The task is to find which of 15 crystals that contain titanium has a volume per atom of 15.873 Å³, within 0.700 Å³. Single-candidate runs with rev-vdW-DF2 in VASP are used. Each candidate is listed with its mean atomic mass, which is already known.

| candidate | structure | mean atomic mass (u) |
|---|---|---|
| TiSe | NiAs type | 63.4 |
| TiIrBr6 | C2/c | 89.9 |
| TiSO | P3m1 | 32.0 |
| TiReMo2Se8 | P-6m2 | 88.1 |
| Ti3NbAl12 | Im-3m | 35.0 |
| TiSiP2I2 | Pm | 65.3 |
| TiPbSe3 | R3m | 98.4 |
| Ti2PtSe4S2 | P3m1 | 74.5 |
| ZrTiSe4 | P-3m1 | 75.8 |
| TiNiP2Se6 | C2 | 64.2 |
| BaSrTi2O6 | P4/mmm | 41.7 |
| HfTiTe4 | P2/m | 122.8 |
| Ti2W2Te6SeS | Pm | 111.7 |
| TiC | rock salt | 29.9 |
| TiWCN | R3m | 64.4 |

Earlier results for crystals that contain titanium show that those with a higher mean atomic mass mostly have a larger volume per atom. This guides the choice of candidates.

The first candidate is TiC. Its volume per atom comes out as 10.069 Å³. Too low. Moving to a higher mean atomic mass, TiSe (63.4 u) is calculated next and gives 17.011 Å³. Above target, so the next choice is Ti3NbAl12, with a lower mean atomic mass of 35.0 u. It yields 15.669 Å³. With a deviation from 15.873 Å³ inside the tolerance, this crystal is the one sought.